At which strain along [110] under uniaxial stress does the transverse strain of CsSnIBr2 (P4/mmm) reach -0.64 % within 0.07 %? Determined by calculations with PBEsol in GPAW 26.7.0. Runs are possible only at -2, -1, +1 and +2 %.

Starting at -1 %, the result is 0.33 %. As a crystal that is stretched in one direction usually shrinks across it, a value that is too high points to +1 %. That run gives -0.34 %. By a straight line through the last two runs, the target lies at about +1.9 %. Run at +2 %, the nearest available: -0.66 %. That matches -0.64 % within tolerance, and the search stops here, after three runs.